Crystals that contain silicon: screening for a target net spin moment per atom

The task is to find which of 8 crystals that contain silicon has a net spin moment per atom of 0.281 μB, within 0.020 μB. The net spin moment per atom is calculated for one candidate at a time with PBE in ABINIT. The geometries were not relaxed in these calculations but taken from an earlier relaxation with PBEsol.

For each candidate, the density of states near the Fermi level is available from earlier work and is summarised here.

```
candidate             DOS within 0.2 eV of the Fermi level (states/eV per atom)
Co2Pt2SiGe (P3m1)                                                         0.660
VSiC2 (P3m1)                                                              0.560
VPtSi (half-Heusler)                                                      0.785
FeSi (rock salt)                                                          1.391
CoSi (CsCl type)                                                          0.849
FeSi (zinc blende)                                                        1.511
VNiSi (half-Heusler)                                                      1.318
Co2Ni2SiGe (P3m1)                                                         0.752
```

For crystals that contain silicon, previous results indicate that the net spin moment per atom is mostly larger when the density of states near the Fermi level is higher. This is used to order the candidates.

The first calculation, for FeSi (zinc blende), yielded 0.497 μB.

As the value is too high, the search moved to a lower density of states near the Fermi level, choosing CoSi (0.849 states/eV per atom). The calculation gave 0.272 μB.

This identifies the crystal in question, and no further candidates were examined.